The aim was to find the thickness of a film with (101) faces at which the density of states near the Fermi level of FeNi (P4/mmm) reached 0.87 states/eV per atom, within 0.01 states/eV per atom. This was answered with revPBE calculations in the unnamed plane-wave code. The crystal structures had been relaxed with PBE beforehand. The set of settings was fixed in advance at 6.2, 8.2, 10.3 and 12.3 Å, so runs could be made at these values only.

At 6.2 Å, the first run gave 0.91 states/eV per atom. With the first run already at the end of the available settings and its result too high, only one side was left to search. The run at 8.2 Å followed and gave 0.89 states/eV per atom. The step had helped but fell short, and a run further on at 10.3 Å gave 0.87 states/eV per atom. With this the target was reached within the tolerance. The search took three runs in total.